At what strain along [001] under uniaxial stress does the basal-plane Drude plasma energy of Al (fcc) come to 12.442 eV, within 0.008 eV? Calculations with PBEsol in Elk 10.4.9 provide the answer. Only a fixed set of settings could be run, namely -2, -1, +1 and +2 %.

I began at +1 %, which gave 12.351 eV.

As the result was below the target and its direction of change was not yet known, I tried −2 % next and obtained 12.496 eV.

According to a linear estimate, the target lies at about −0.9 %. The run at −1 %, as close to this as the settings allow, gave 12.447 eV.

With this value inside the tolerance, I ended the search, having made three runs.